## Searching molybdenum-doped crystals that contain silicon for a given change in volume per atom

This section searches 11 molybdenum-doped crystals that contain silicon for a change in volume per atom of 0.9 %, with a tolerance of 0.1 %. We compute the change in volume per atom of one candidate after another with PBEsol in the unnamed code. Earlier calculations give the distance to the site's neighbours of each candidate, as the following table lists.

```
candidate,crystal structure,defect,mean distance to neighbours (Å)
Ta2Si,I4/mcm,"Mo-doped, cell of 24 atoms",2.99
Hf2TiVSi4,Pm,"Mo-doped, cell of 32 atoms",2.65
Zr2HfTiSi4,Pm,"Mo-doped, cell of 32 atoms",2.67
ZrTiSi4,Amm2,"Mo-doped, cell of 30 atoms",2.66
Si,Cmcm,"Mo-doped, cell of 36 atoms",2.42
TiTaSi4,Amm2,"Mo-doped, cell of 30 atoms",2.64
Co2PdSi6,P-3m1,"Mo-doped, cell of 36 atoms",2.52
HfTiSi4,F222,"Mo-doped, cell of 36 atoms",2.67
W4Si5Ge3,Cm,"Mo-doped, cell of 36 atoms",2.65
TiWSiGe,Pmm2,"Mo-doped, cell of 32 atoms",2.77
TiSi2,Fddd,"Mo-doped, cell of 36 atoms",2.66
```

The choice of the next candidate follows a trend seen in earlier results for molybdenum-doped crystals that contain silicon: a larger distance to the site's neighbours mostly comes with a smaller change in volume per atom. For Mo-doped Zr2HfTiSi4, our first candidate, the calculation yields −0.5 %. The value lies below the target. We therefore choose Mo-doped Co2PdSi6, with a smaller distance to the site's neighbours of 2.52 Å, and obtain 0.2 %. Since the result falls short of the target, the next candidate has a smaller distance to the site's neighbours. We take Mo-doped Si (2.42 Å) and find 0.9 %. The result meets the target of 0.9 %, so this crystal is the one sought.